At what strain along [1-100] under uniaxial stress does the uniaxial stress of ZnAlSbTe (R3m) reach -1.261 GPa, to within 0.100 GPa? We answer this with calculations using PET-OMat-S in UPET. The settings at which a run can be made are -2, -1, +1 and +2 %, and none besides.

The first run, at +1 %, gives 0.678 GPa. As the current value is too high and more stretching needs more tensile stress, the search moves to -2 %. This gives -1.297 GPa. This meets the target of -1.261 GPa within the tolerance, and the search ends after two runs.